The task is to find the share of Bi replaced by Sb at which the band gap of Li3Bi (I4/mmm) reaches 1.086 eV, within 0.020 eV. We answer it with r2SCAN calculations in the unnamed plane-wave code. Here the available settings are 0, 33.3, 66.7 and 100 %, and results exist for no others.

The search opens with a run at 33.3 %, which gives 0.851 eV.

The value is below the target, but one run alone does not show the direction, so we try 100 % next and obtain 1.092 eV. That is close enough to the target, and the search is complete after two runs.